At what pressure does the lattice parameter c of Ta2Nb3N5 (C2/m) come to 7.6596 Å, within 0.0050 Å? The runs below, done with PBEsol in VASP 6.6.1, answer this. I should say that runs are possible at 0, 2, 4 and 8 GPa and at nothing in between.

Starting at 0 GPa, the result was 7.6741 Å. The value so far is too high. Since pressure usually shortens the lattice parameters, the next setting belongs on the side that corrects this, so I tried 4 GPa, which gives 7.6381 Å. A linear estimate from the last two runs gives about 1.6 GPa. The next run was therefore at 2 GPa, the nearest available setting, with a result of 7.6578 Å. That meets the target within the tolerance, so there was no need to go further. In all, the search used three runs.